Adjusting the pressure to set the volume per atom of GeAs2Te3S (Imm2)

The question was at which pressure the volume per atom of GeAs2Te3S (Imm2) would reach 25.86 Å³, within 0.09 Å³. Calculations with PBE in VASP were used to answer it. No settings other than 0, 1, 2 and 3 GPa could be used for the runs.

The search began at 0 GPa, where the value came out at 27.81 Å³. Because pressure lowers the volume per atom, and the value up to this point was too high, 1 GPa was taken as the next setting. It yielded 27.06 Å³.

A straight line through the two most recent runs met the target at roughly 2.6 GPa. Since 3 GPa was the nearest available setting, it was taken next. It gave 25.92 Å³. This lay within the tolerance of the target, and the search ended there after three runs.